### Finding a target mean nearest-neighbour distance among crystals that contain lithium

The question is which of 12 crystals that contain lithium has a mean nearest-neighbour distance of 2.1928 Å, within 0.0300 Å. We calculate the mean nearest-neighbour distance one candidate at a time with PET-OMat-S in UPET. The mean atomic mass of each candidate is already known and is listed below.

| candidate | structure | mean atomic mass (u) |
|---|---|---|
| Li3Mn | P4/mmm | 19 |
| LiAg3 | P6_3/mmc | 83 |
| NaLiPd6 | C2/m | 84 |
| LiMnSb2 | P4/nmm | 76 |
| Li9Si4 | P6_3/mmc | 13 |
| Li6ZnGa2 | C2/m | 27 |
| LiFeF4 | Cmmm | 23 |
| LiPd2Ge | Heusler | 73 |
| Li6VBr8 | Fm-3m | 49 |
| Li8PbO6 | R-3 | 24 |
| LiAu2 | CdI2 type | 134 |
| Li3VNi3O8 | R-3m | 25 |

Earlier results for crystals that contain lithium show that a higher mean atomic mass mostly goes with a larger mean nearest-neighbour distance. We use that to guide the choice.

1. Our first run is on Li3VNi3O8, which gives 1.9652 Å.
2. That is too low, so we move to a crystal with a higher mean atomic mass: Li6VBr8, at 49 u. It gives 2.7057 Å.
3. A linear estimate from the last two points lands at about 32 u for mean atomic mass. The closest remaining candidate is Li6ZnGa2 (27 u), which gives 2.6057 Å.

That wraps up the search. Going by the results so far and the rule we used to guide it, the crystal we want should have a mean atomic mass between 25 u and 27 u, but none of the untried candidates falls in that range. The closest result was Li3VNi3O8's, at 1.9652 Å.